The question was at which biaxial strain in the (0001) plane the minimum direct gap of ScAlGaInO6 (R3) comes to 3.19 eV, within 0.03 eV. We answered it with rev-vdW-DF2 calculations in CP2K. All structures were first relaxed with PBEsol, a method other than the one used here. No setting other than -3, -1.5, 0, +1.5 and +3 % is accessible to the calculations.

A first calculation at 0 % yielded 3.10 eV. The value was too low, but one run cannot show the direction. We therefore ran a second calculation at −1.5 % and obtained 3.20 eV.

This meets the tolerance. In total, the search required two runs. Interpolating between the runs, exactly 3.19 eV would be reached at about −1.35 %.